### Solution: choosing the pressure that gives HfB2 (P6/mmm) its wanted elastic constant C33

The task is to find the pressure at which HfB2 (P6/mmm) has an elastic constant C33 of 494.6 GPa, within 3.0 GPa. The runs use PBEsol in VASP. Only the following settings are available: 0, 2.5, 5 and 10 GPa.

At 0 GPa, the first run gives 478.6 GPa. Result of the first run: too low, at an extreme setting. That leaves the settings on one side only. Next: 2.5 GPa, which gives 493.4 GPa. Here the result meets the target of 494.6 GPa within the tolerance, and the search is finished.